The target is a band gap of 1.39 eV for TiO2 (I4_1/amd), within 0.02 eV, and the variable to adjust is the thickness of a film with (001) faces. Each run was a calculation with PBEsol in Quantum ESPRESSO. Only a fixed set of settings was available for the calculations, namely 4.8, 7.2, 9.6 and 11.9 Å, so the answer has to be one of these.

Starting at 9.6 Å gives a value of 1.47 eV.

As the value is too high and the right direction is not yet known, the next run was at 11.9 Å. It gives 1.40 eV. Since this is within the tolerance, the search stopped at this point, having taken two runs.